Finding among crystals that contain fluorine a crystal with a given band gap

To find which of 11 crystals that contain fluorine reaches a band gap of 6.439 eV within 0.200 eV, the candidates are calculated in turn with PW91 in FLEUR. The crystal structures used here were relaxed beforehand with PBEsol.

The following table gives the mean atomic mass of every candidate, which is known in advance.

```
candidate         structure  mean atomic mass (u)
NaLi2F3                Immm                 15.64
BaSrCa2F8              P2/m                 38.09
RbY2AgF8               P2/m                 43.59
CsCdF3     cubic perovskite                 60.46
KF                rock salt                 29.05
CsF               rock salt                 75.95
MgF2                 rutile                 20.77
AgHF2                  R-3m                 36.72
KMgF3      cubic perovskite                 24.08
NaF               rock salt                 20.99
FeF2                 rutile                 31.28
```

In earlier results for crystals that contain fluorine, the band gap mostly falls as the mean atomic mass rises, so that a higher mean atomic mass goes with a smaller band gap. The candidates are chosen accordingly. The search begins with MgF2, which gives 7.098 eV. Because the value is too high, the search turns to KMgF3, which has a higher mean atomic mass (24.08 u). The calculation gives 7.361 eV. With KMgF3, the result moved away from the target instead of toward it. The mean atomic mass is a useful guide but not a complete one, and the search continues. Since the value is too high, a candidate with a higher mean atomic mass is chosen next. This is FeF2, whose mean atomic mass is 31.28 u, and its result is 0.466 eV. From the last two points, a straight line predicts a mean atomic mass of roughly 25.04 u. The nearest remaining crystal is KF, with 29.05 u. It yields 6.361 eV. This crystal is the one that was looked for, so the search ends here.